The aim is to find the share of V replaced by Nb at which V (bcc) has a maximum zone-centre vibration frequency of 253.7 cm⁻¹, within 2.0 cm⁻¹. Each run is a PBEsol calculation in VASP. Runs are possible at 0, 25, 50, 75 and 100 % only.

The first run, at 0 %, gives 268.2 cm⁻¹.

The value from the first run, taken at a range limit, exceeds the target. The search continues on the one open side with 50 %, which gives 246.8 cm⁻¹.

A linear estimate from the last two runs puts the target near 34 %. The next run is at 25 %, the closest setting available, and gives 254.9 cm⁻¹.

That meets the target of 253.7 cm⁻¹. Search complete.